Question: at what strain along [001] under uniaxial stress does the volume per atom of Cu2IN (C2) reach 19.150 Å³, within 0.010 Å³? I answered this with PBEsol calculations in Quantum ESPRESSO 7.5. The setting can only take the values -3, -2, -1 and 0 %.

I began at −2 % and got 19.084 Å³.

The last value is too low, and stretching a crystal usually gives it more volume. The next setting is therefore −1 %, with a result of 19.146 Å³.

This meets the target within the tolerance. Total: two runs.